**Which biaxial strain in the (0001) plane gives InGaZnO4 (R3m) the wanted band gap?**

The question here is at which biaxial strain in the (0001) plane the band gap of InGaZnO4 (R3m) reaches 0.998 eV, within 0.009 eV. Calculations with vdW-DF-cx in SIESTA answer it. One thing to be aware of is that the setting cannot be varied freely. Runs are possible at 0, +0.8, +1.6 and +2.4 % and at no other values.

Starting at 0 %, the value is 1.180 eV.

Starting at an extreme setting has a useful consequence here: the value was too high, so every remaining candidate lies on the same side. The next run used +0.8 % and returned 1.168 eV.

That step went the right way but not far enough, so the next run is at +2.4 %, further on. It gives 1.004 eV.

That is close enough to 0.998 eV, so no further runs were needed.